For Te (P3_221), we look for the pressure that gives a volume per atom of 31.584 Å³ within 0.060 Å³. Each run is a calculation with PBE+D3(BJ) in VASP. Calculations can be carried out only at the following settings: 0, 0.5, 1 and 1.5 GPa.

A first calculation is made at 0 GPa. The result is 32.037 Å³.
It is known that pressure lowers the volume per atom. With the present value too high, the search therefore continues with 0.5 GPa, and the result is 31.591 Å³.
This result lies within the tolerance of the target, and the search ends here.